Identifying, among crystals that contain bismuth, a crystal of given mean nearest-neighbour distance

Which of 9 crystals that contain bismuth has a mean nearest-neighbour distance of 2.147 Å, within 0.040 Å, is determined by calculating the mean nearest-neighbour distance of one candidate at a time with r2SCAN in VASP. Known values of the mean atomic mass are available for all candidates and are given in the following table.

| candidate | mean atomic mass (u) |
|---|---|
| Li7BiO6 (R3) | 25 |
| BiSbS3 (R3m) | 85 |
| BiSbTe3 (R3m) | 143 |
| KBi2 (cubic Laves) | 152 |
| BiSeI (Pnma) | 138 |
| V4Fe4BiSb3 (P-43m) | 83 |
| Cd2Sn2Bi3Sb (C2) | 151 |
| Ga2InBi2As (Cm) | 125 |
| AlBiO3 (P-3m1) | 57 |

Among crystals that contain bismuth, a higher mean atomic mass has in earlier results mostly gone with a larger mean nearest-neighbour distance, and the choice is made accordingly.

The search begins with BiSbTe3, which gives 3.068 Å. As the result lies above the target, AlBiO3 is chosen next for its lower mean atomic mass of 57 u. It yields 2.136 Å. This meets the target within the tolerance, and the crystal sought is thus identified.